### Finding the pressure that gives In2SbAs (P-4m2) the wanted lattice parameter a

Using SevenNet-l3i5 in SevenNet 0.13.0, we search for the pressure that gives In2SbAs (P-4m2) a lattice parameter a of 4.3892 Å, within 0.0060 Å. The settings available for the runs were 0, 1.5, 3 and 4.5 GPa, and no others.

The first run, at 0 GPa, gives 4.5142 Å. The value so far is too high. Since pressure usually shortens the lattice parameters, the next setting should lie on the side that corrects this, so we try 1.5 GPa, which gives 4.4635 Å. From the last two runs, a linear estimate gives about 3.7 GPa. We take the nearest available setting, 3 GPa, and obtain 4.4212 Å. Drawing a straight line through the last two results, we expect the target at about 4.1 GPa. The nearest setting we can use is 4.5 GPa. It gives 4.3857 Å. With this result inside the tolerance, we can stop the search.